This section describes a search among 11 crystals that contain sulfur for one whose Debye temperature equals 219.68 K, within 6.00 K. Each candidate is calculated individually with PET-OMat-S in UPET 0.3.1.

The following table gives the volume per atom of each candidate, taken from previous calculations.

| candidate | volume per atom (Å³) |
|---|---|
| In2Cu2TeS3 (C2) | 23.82 |
| Cd3PbSe2S2 (Pm) | 30.39 |
| ScAgS2 (P3m1) | 21.14 |
| Zn2Cd2SeS3 (P3m1) | 23.98 |
| Pb6Te2SeS3 (P2/m) | 30.34 |
| TiZnCu2Se2S2 (Aem2) | 20.90 |
| Sc2TiS4Cl2 (I4/mmm) | 28.87 |
| Zn2Cd3SeS4 (R3m) | 24.40 |
| Ti4CS (I-4m2) | 15.37 |
| Sc3AlGa4S12 (R3) | 19.81 |
| Mg8Te3Se4S (P3m1) | 29.09 |

In earlier results for crystals that contain sulfur, those with a larger volume per atom have mostly shown a lower Debye temperature. The search makes use of this relation when selecting candidates.

For Zn2Cd3SeS4, the first crystal considered, the calculation gives 245.89 K. Since the result exceeds the target, the next candidate should have a larger volume per atom. Sc2TiS4Cl2, at 28.87 Å³, is selected and yields 344.24 K. The outcome for Sc2TiS4Cl2 runs against the rule of thumb, as it moves away from the target. The volume per atom is therefore not a complete guide, and further candidates are considered. Being above the target, this result points to a crystal with a larger volume per atom. Cd3PbSe2S2, whose volume per atom is 30.39 Å³, gives 124.15 K. The straight line through the two latest results reaches the target at a volume per atom near 29.73 Å³. Pb6Te2SeS3, whose volume per atom of 30.34 Å³ is the closest among those left, gives 185.65 K. Being below the target, this result points to a crystal with a smaller volume per atom. Mg8Te3Se4S, whose volume per atom is 29.09 Å³, gives 219.54 K. This is the crystal that was sought, and the search concludes here.